### Target minimum direct gap for C (diamond): search over strain along [110] under uniaxial stress

At which strain along [110] under uniaxial stress does the minimum direct gap of C (diamond) reach 5.54 eV, within 0.02 eV? We answer this with PBEsol calculations in GPAW 26.7.0. Before these calculations, all structures were relaxed with a different method, r2SCAN. The setting can take the values -1.5, -1, -0.5 and 0 %, and runs at intermediate settings are not possible.

The search begins at 0 %, which gives 5.60 eV. Run one was made at the edge of the available settings. Its value was too high, which leaves settings on one side only. Setting −1 % comes next and gives 5.40 eV. The straight line through the last two results meets the target at roughly −0.30 %. Running at the nearest setting, −0.5 %, gives 5.50 eV. No setting meets the tolerance. The target of 5.54 eV lies between the results for −0.5 % and 0 %, which are neighbouring settings, but neither is close enough. The nearer one is −0.5 %, with 5.50 eV. A straight line between the two results reaches the target at about −0.30 %.